## Zr2HfCN2 (C2): adjusting strain along [010] under uniaxial stress to reach a given density

For Zr2HfCN2 (C2) I look for the strain along [010] under uniaxial stress that brings the density to 8.848 g/cm³ within 0.009 g/cm³. The runs are PBE calculations done in VASP. The available settings are limited to 0, +1.2, +2.4 and +3.6 %. No other settings can be run.

I start at 0 % and obtain 9.026 g/cm³. I next try +1.2 %, because the current value is too high and stretching a crystal usually lowers its density. The run gives 8.967 g/cm³. From the last two runs, a straight line points to about +3.6 %. At +3.6 %, the nearest available setting, the result is 8.851 g/cm³. This result lies close enough to 8.848 g/cm³, and the search ends after three runs.